The minimum direct gap of In6TeS5 (single layer) depends on the strain along a shortest lattice vector under uniaxial stress. Target: 2.85 eV, tolerance 0.01 eV. Each run is an HSE06@PBE calculation in GPAW. The crystal structures were relaxed beforehand with PBEsol. The calculations cover -1.5, -0.75, 0, +0.75 and +1.5 %. No other settings are available.

Run 1 at 0 % gives 2.80 eV. Too low, and one point cannot show the trend. Second run at +0.75 %: 2.75 eV. By a straight line through the last two results, the target lies at about -0.75 %. Closest setting: -0.75 %. It gives 2.85 eV. This is within the tolerance. The search ends after three runs.